### Finding the biaxial strain in the (001) plane that gives K2PdF4 (I4/mmm) a target volume per atom

To find the biaxial strain in the (001) plane that brings the volume per atom of K2PdF4 (I4/mmm) to 17.32 Å³ (within 0.03 Å³), I ran a series of PBE calculations in GPAW 26.7.0. For this I'm restricted to runs at -3, -2, -1 and 0 %.

I started at 0 % and got 17.93 Å³. The current value is too high. I went to -1 % because stretching a crystal usually gives it more volume, and that run returned 17.71 Å³. A linear estimate from the last two runs gives roughly -2.8 %, so the next run was at -3 %, the closest I can do, with 17.31 Å³. This is close enough to 17.32 Å³, so no further runs were needed.

For reference, this is the full list of runs, in the order they were done.

```
strain (%)  volume per atom (Å³)
0                          17.93
-1                         17.71
-3                         17.31
```